Which crystal has a density of 8.746 g/cm³, within 0.200 g/cm³? There are 8 crystals of space group I4/mmm that contain carbon to choose from. We calculate the density for one at a time, with LDA in VASP 6.6.1.

The mean atomic mass is known in advance for each crystal. Here are the values.

```
candidate  mean atomic mass (u)
HfNb2CN2                  67.39
HfTi2C3                   51.71
LuFe2B2C                  53.38
HfTa2C3                   96.07
LaNdB8C4                  29.83
Ti2Nb2C3N                 41.45
Ti3VC4                    30.32
Li2As2C                   35.15
```

Earlier results for crystals of space group I4/mmm that contain carbon show that those with a higher mean atomic mass mostly have a higher density. We use this to choose the next candidate.

We start with Ti2Nb2C3N. The result is 6.741 g/cm³. The result lies below the target. So we turn to LuFe2B2C, which has a higher mean atomic mass of 53.38 u. Its value is 8.707 g/cm³. This is the crystal sought. We found it after two runs.